Searching crystals of space group P6_3mc for a chosen band gap

Here the target is a band gap of 1.5 eV, within 0.1 eV. There are 11 crystals of space group P6_3mc to choose from. We work through them one at a time with PBE+D3 in GPAW. The structures were relaxed beforehand with PBEsol. The known values of mean atomic mass for the candidates are as follows.

| candidate | mean atomic mass (u) |
|---|---|
| AlGa2N3 | 34.74 |
| CeAuSn | 151.93 |
| AlGa2P3 | 43.23 |
| CeHgSn | 153.14 |
| MgTe | 75.95 |
| LiCuSb | 64.08 |
| CeAgSn | 122.23 |
| SnC | 65.36 |
| CeCuSn | 107.46 |
| Ga3As2P | 65.00 |
| LiZnSb | 64.69 |

Earlier results for crystals of space group P6_3mc show a pattern. Those with a higher mean atomic mass mostly have a smaller band gap. This guides our choice.

LiZnSb comes first. Its band gap is 0.4 eV. This is below the target. Next comes AlGa2N3, whose mean atomic mass is lower: 34.74 u. It gives 2.6 eV. A straight line through the last two results puts the target at a mean atomic mass of about 49.72 u. Of the candidates left, AlGa2P3 comes nearest, at 43.23 u, and it gave 1.5 eV. So this crystal is the one sought. We stop here.